Worked solution: a target lattice parameter a among crystals of space group P3m1 that contain tin

The task is to pick from 10 crystals of space group P3m1 that contain tin one whose lattice parameter a is 3.9273 Å, to within 0.0200 Å. I run WC calculations in SIESTA for one candidate after another.

Below is the mean atomic mass of every candidate, known before the search.

| candidate | mean atomic mass (u) |
|---|---|
| Ge2Sn5C3 | 77.48 |
| NiAuPdSn | 120.20 |
| GeSn | 95.67 |
| Si7Sn | 39.41 |
| AuPdSnSb | 135.97 |
| NiAuSnSb | 124.03 |
| Si6GeSn | 44.98 |
| Si2SnPb | 95.52 |
| Si2Ge2SnC | 55.36 |
| InNiAuSn | 122.30 |

Earlier results for crystals of space group P3m1 that contain tin show that those with a higher mean atomic mass mostly have a larger lattice parameter a. I use this to choose the next candidate.

My first choice is InNiAuSn, which gives 4.1269 Å.

The result is above the target. Next I try Si2SnPb, whose mean atomic mass is lower (95.52 u), and obtain 4.3148 Å.

With Si2SnPb I went further from the target, contrary to the rule of thumb. The mean atomic mass alone does not decide the matter, and I go on. To bring the value down I need a lower mean atomic mass, so I calculate Si7Sn (39.41 u) and find 3.9323 Å.

That matches the target of 3.9273 Å within the tolerance, so I stop here.